Tuning the minimum direct gap of GaAlN2 (Pmn2_1) by biaxial strain in the (100) plane

I wanted to know at which biaxial strain in the (100) plane the minimum direct gap of GaAlN2 (Pmn2_1) reaches 4.60 eV, within 0.05 eV. I answered this with calculations using PBE0@PBE in GPAW 26.7.0. The structures used here were relaxed beforehand with PBEsol. The answer has to come from runs at -3, -1.5, 0, +1.5 and +3 %, as I cannot run at any other setting.

The first run, at 0 %, gives 4.94 eV. That is too high, and one run does not show which way to go, so I made a second run at +3 %. It gives 4.30 eV. A straight line through the two latest runs points to about +1.6 %. The nearest available setting is +1.5 %, where I obtained 4.63 eV. I accepted this value, since it lies within the tolerance, and made no further runs.